This entry records a search for the biaxial strain in the (0001) plane at which TaNbC2 (P-6m2) has a density of 10.42 g/cm³, to within 0.03 g/cm³. All runs use PBE in GPAW 26.7.0. The accessible settings are limited to -1.5, -0.75, 0, +0.75 and +1.5 %, and the answer is therefore confined to these values.

At 0 %, the result was 10.67 g/cm³.

Given that stretching a crystal usually lowers its density, a value that is too high indicates on which side the next setting should lie. Accordingly, +1.5 % was chosen and gave 10.41 g/cm³. The target is thus met within the tolerance, and the search concludes.